The aim is to find the biaxial strain in the (001) plane at which the volume per atom of Al6Co2RhRu3 (Cm) reaches 12.155 Å³, within 0.030 Å³. This is determined by calculations with PBEsol in VASP 6.6.1. Runs can be performed at -3.6, -2.4, -1.2 and 0 %, and at no other setting.

Starting at -1.2 %, the calculation returns 12.377 Å³. It is known that stretching a crystal usually gives it more volume. As the value was too high, the search moved to -3.6 %, and the result was 11.970 Å³. Linear estimation from the last two runs places the target near -2.5 %. The closest available setting, -2.4 %, gives 12.173 Å³. This is within the tolerance, and the search was stopped after three runs.